# Setting the volume per atom of Ta2O5 (Cmmm) through the strain along [010] under uniaxial stress

This workflow searches for the strain along [010] under uniaxial stress that brings the volume per atom of Ta2O5 (Cmmm) to 14.18 Å³ (tolerance 0.01 Å³). Each run is a PW91 calculation in SIESTA. Runs are possible at 0, +0.8, +1.6 and +2.4 % and at no other setting.

At 0 %, the initial run yields 14.04 Å³. At this point the result is too low. It is known that stretching a crystal usually gives it more volume, so the search moves to +0.8 %, obtaining 14.09 Å³. A straight line through the last two runs reaches the target at about +2.24 %. The nearest available setting is +2.4 %, which gives 14.19 Å³. As this falls within the tolerance, the search is complete after three runs.

A complete list of the runs, in chronological order, is given below.

| strain (%) | volume per atom (Å³) |
|---|---|
| 0 | 14.04 |
| 0.8 | 14.09 |
| 2.4 | 14.19 |